SiO2 (P3_221): pressure required for a given minimum direct gap

Problem: at which pressure does the minimum direct gap of SiO2 (P3_221) reach 11.471 eV, within 0.010 eV? Calculations with DD-RSH-CAM in the unnamed code answer this. The geometries come from an earlier relaxation with r2SCAN. Only the following settings are available for calculation: 0, 4, 8 and 12 GPa.

First run: 0 GPa, result 11.238 eV. The first run used a setting at one end of the range, and its value was too low. Only settings on one side remain, so the next run uses 8 GPa. It gives 11.404 eV. The linear estimate from the last two runs is about 11.2 GPa. The next run is at the nearest setting, 12 GPa, and gives 11.476 eV. This meets the target 11.471 eV within the tolerance. The search ends, having taken three runs.

The following table gives all runs in chronological order.

| pressure (GPa) | minimum direct gap (eV) |
|---|---|
| 0 | 11.238 |
| 8 | 11.404 |
| 12 | 11.476 |